Search among crystals that contain iron for a target maximum atomic spin moment

Objective: identify which of 9 crystals that contain iron has a maximum atomic spin moment of 2.420 μB, within 0.040 μB. The maximum atomic spin moment is calculated for one candidate at a time with r2SCAN in GPAW 26.7.0. Structures used in these calculations had been relaxed with rev-vdW-DF2. Earlier calculations give the following values of density of states near the Fermi level for the candidates.

| candidate | structure | DOS within 0.2 eV of the Fermi level (states/eV per atom) |
|---|---|---|
| MnFeSe2 | P-4m2 | 0.421 |
| FeBr2 | CdI2 type | 0.778 |
| FeNiSe2 | P-4m2 | 0.833 |
| NbFeSe2S2 | P2/m | 0.352 |
| FeCl2 | CdI2 type | 0.669 |
| NbFeSe4 | P-6m2 | 0.503 |
| FeCl2 | R-3m | 0.712 |
| InFeTeSe | P3m1 | 0.429 |
| NbFeTe2Se2 | P2/m | 0.606 |

The choice is guided by earlier results for crystals that contain iron: in these, the maximum atomic spin moment is mostly larger where the density of states near the Fermi level is higher.

1. Starting with NbFeTe2Se2, the calculation yields a maximum atomic spin moment of 2.546 μB.
2. Since the value exceeds the target, the search moves to a lower density of states near the Fermi level. NbFeSe4, at 0.503 states/eV per atom, gives 2.419 μB.

NbFeSe4 meets the target with 2.419 μB. The search required two runs.